At which thickness of a film with (10-11) faces does the band gap of LiNbO3 (R-3) reach 3.208 eV, within 0.030 eV? This is answered here by calculations with PBE in the unnamed plane-wave code. For this question, results exist at 4.3, 8.7, 13 and 17.3 Å only.

At 8.7 Å, the starting point, the result is 3.679 eV.

Too high so far. A second point is needed to see the direction, and the run at 4.3 Å gives 3.221 eV.

This is within the tolerance, so the search ends here.